The biaxial strain in the (001) plane at which the volume per atom of Sc3InN4 (Pmm2) reaches 13.823 Å³, within 0.020 Å³, was sought by calculations at the r2SCAN level with the unnamed plane-wave code. Runs are available at 0, +1, +2 and +3 % only.

The search was started at 0 %. The result was 13.716 Å³. So far the result is too low. It is known that stretching a crystal usually gives it more volume. Accordingly, +1 % is chosen as the next setting, and 13.831 Å³ is obtained. This lies within the tolerance, and the search is ended. An exact value of 13.823 Å³ would, by interpolation between the runs, correspond to about +0.93 %.